Our target is a volume per atom of 8.37 Å³ for HfH2 (I4/mmm), within 0.01 Å³, and the setting to vary is the biaxial strain in the (001) plane. Each run is an LDA calculation in VASP. Any answer has to come from a short list, since runs are available at -1.6, -0.8, 0, +0.8 and +1.6 % and nowhere in between.

The opening run is made at -1.6 % and returns 8.22 Å³. At this point the value is too low. It is well established that stretching a crystal usually gives it more volume, so -0.8 % is the sensible next step. It gives 8.25 Å³.

The linear estimate from the two latest runs is about +2.40 %. Running at +1.6 %, the nearest possible setting, gives 8.37 Å³. The result is within the tolerance, so the search finishes after three runs.

The table that follows brings together every run mentioned so far, in the order in which it was made.

| strain (%) | volume per atom (Å³) |
|---|---|
| -1.6 | 8.22 |
| -0.8 | 8.25 |
| 1.6 | 8.37 |